ZrTi3O8 (P-4m2): choosing the strain along [110] under uniaxial stress to obtain a given uniaxial stress

To find the strain along [110] under uniaxial stress that brings the uniaxial stress of ZrTi3O8 (P-4m2) to 1.7 GPa within 0.3 GPa, a series of rigid-ion Morse calculations was run in LAMMPS 22 Jul 2025. Calculations are, however, available only at -1.5, -0.75, +0.75 and +1.5 %, so the answer must be drawn from these settings alone.

Starting at +1.5 %, one obtains 3.2 GPa. It is known that more stretching needs more tensile stress. As the result obtained so far is too high, the search moves accordingly to +0.75 %, where the value is 1.6 GPa. This agrees with the target of 1.7 GPa to within the tolerance, and the search ends after two runs.